## Search over share of Mg replaced by Zn for a chosen shear modulus of MgO (rock salt)

Using r2SCAN in the unnamed plane-wave code, I search for the share of Mg replaced by Zn that gives MgO (rock salt) a shear modulus of 136.87 GPa, with a tolerance of 3.00 GPa. The workflow only runs at a fixed set of settings, so I can choose among 0, 25, 50, 75 and 100 % and no other values.

The first run, at 75 %, gives 88.51 GPa. Too low so far. I need a second point to see the direction, and the run at 25 % gives 118.51 GPa.

Moving the same way again, I run at 0 %, since the last step did not go far enough. The result is 135.13 GPa. The value is within the tolerance, which completes the search in three runs.